# Among crystals that contain tin: finding a crystal with a given heat capacity at 300 K

The question was which of 10 crystals that contain tin had a heat capacity at 300 K of 20.02 J/(K·mol of atoms), within 0.20 J/(K·mol of atoms). We calculated the heat capacity at 300 K one candidate at a time, with PBEsol in VASP.

The mean atomic mass did not need calculating. It was known for all candidates, as follows.

| candidate | mean atomic mass (u) |
|---|---|
| GeSnO4 (I4_1md) | 42.56 |
| Si2Sn (I4_1/amd) | 58.29 |
| LuZnSn (half-Heusler) | 119.69 |
| Ge3Sn (P-4m2) | 84.15 |
| TiCd2SnO6 (R3) | 48.74 |
| YCu2Sn (Heusler) | 83.68 |
| ZrHf3Ni4Sn4 (P-43m) | 111.36 |
| SnPbTe2 (R-3m) | 145.28 |
| Nb6SnPb (Pm-3) | 110.42 |
| Sc6InSnC2 (Fm-3m) | 52.73 |

The choice followed earlier results for crystals that contain tin. In these, the heat capacity at 300 K was mostly higher where the mean atomic mass was higher.

We started with SnPbTe2. It gave 25.49 J/(K·mol of atoms). That was too high. So a crystal with a lower mean atomic mass came next: Si2Sn, with 58.29 u. It gave 23.60 J/(K·mol of atoms). Above the target. A crystal with a lower mean atomic mass was needed. We took TiCd2SnO6 (48.74 u), which gave 20.10 J/(K·mol of atoms). The crystal matched the target. We stopped here.